The task is to find the strain along [010] under uniaxial stress at which CoNiSiGe (Pmc2_1) has a uniaxial stress of 1.8 GPa, within 0.2 GPa, using PET-OMat-S in UPET. The choice is limited to -1.5, -0.75, +0.75 and +1.5 %, since runs are possible only there.

The first run, at −1.5 %, gives −1.8 GPa.

So far the result is too low, and more stretching needs more tensile stress. The search therefore continues with +0.75 %, giving 0.9 GPa.

The last two runs, joined by a straight line, point to about +1.50 %. At +1.5 %, the nearest available setting, the value is 1.8 GPa.

At +1.5 %, with 1.8 GPa, the target of 1.8 GPa is met after three runs.